Among 11 crystals that contain lutetium, I look for one with a band gap of 6.964 eV, allowing 0.200 eV either way. Each candidate is calculated separately with WC in FLEUR MaX-R8.1. All structures come from an earlier relaxation with PBEsol. The mean atomic mass of each candidate is already known and is listed below.

| candidate | mean atomic mass (u) |
|---|---|
| CsLuCl4 (R-3m) | 75 |
| LuZn (CsCl type) | 120 |
| LuAlO3 (P3m1) | 50 |
| LuBi2ClO4 (P4/mmm) | 87 |
| GdLuO3 (P3m1) | 76 |
| LuFe2 (cubic Laves) | 96 |
| LuNiSb (half-Heusler) | 118 |
| Lu2O3 (P-3m1) | 80 |
| LuYF6 (P2/m) | 47 |
| LuB2 (P6/mmm) | 66 |
| LuAu (CsCl type) | 186 |

Earlier results on crystals that contain lutetium link a higher mean atomic mass to a smaller band gap in most cases, and I rely on that when picking candidates.

1. I start with LuB2, whose band gap comes out as 0.000 eV.
2. The result lies below the target. Next I take LuYF6, with a lower mean atomic mass of 47 u, and obtain 7.044 eV.

So this is the crystal the search was after, and I stop here.